We search 11 crystals that contain arsenic for one with a bulk modulus of 64 GPa to within 1 GPa, running PET-OMat-S calculations in UPET one candidate at a time.

Here is the volume per atom of each candidate, as found in earlier calculations.

\begin{tabular}{lrr}
\hline
candidate & structure & volume per atom (Å³) \\
\hline
NaAs & P2\_12\_12\_1 & 24.9 \\
AlIn3As2P2 & Pm & 26.3 \\
Al2Ga2BiAs3 & Fmm2 & 25.8 \\
AlGaIn4As2P4 & C222 & 25.4 \\
In8Sb3As4N & P3m1 & 30.4 \\
Cr2Cu2AsP & P4mm & 13.1 \\
Al5GaSb4AsP & Pm & 27.3 \\
Al8GaInAs10 & Cm & 24.1 \\
Al8SbAs7 & Pmm2 & 24.3 \\
Al2In2SbAs3 & Fmm2 & 28.0 \\
Al6AsP5 & C222 & 21.3 \\
\hline
\end{tabular}

In earlier results for crystals that contain arsenic, volume per atom and bulk modulus mostly move in opposite directions: a larger volume per atom tends to mean a lower bulk modulus.

1. We start with Al6AsP5, whose bulk modulus comes out as 80 GPa.
2. We need to come down, so we try a larger volume per atom: Al8SbAs7 at 24.3 Å³, which gives 64 GPa.

That matches the target of 64 GPa, so this is the crystal we were looking for, found after two runs.